At which biaxial strain in the (0001) plane does the strain normal to the plane of YGaN2 (P3m1) come to −1.2 %, give or take 0.3 %? We answer this with PET-OMat-S runs in UPET 0.3.1. The available settings are limited to -2.4, -1.2, +1.2 and +2.4 %, and the answer must be sought among these.

The first run, at +2.4 %, gives −2.9 %. −1.2 % is the next setting to try, since the current value is too low and a crystal that is stretched in a plane usually gets thinner across it. It comes out at 1.3 %.

From a straight line through the two latest results, the target should be near +0.9 %. At +1.2 %, the closest option, the result is −1.4 %. This falls within the tolerance of the target, and the search ends after three runs.